For Ta2N (P-31m), the biaxial strain in the (0001) plane that gives an in-plane stress of −8.2 GPa, within 0.8 GPa, is sought with LDA calculations in the unnamed code. Runs can be made at -1.5, -0.75, +0.75 and +1.5 % and at no other settings.

Starting at +0.75 % gives 3.6 GPa.

The value so far is too high. Since more stretching needs more tensile stress, the next run uses −1.5 %, which gives −7.8 GPa. That is close enough to −8.2 GPa, within tolerance, so no further run is made.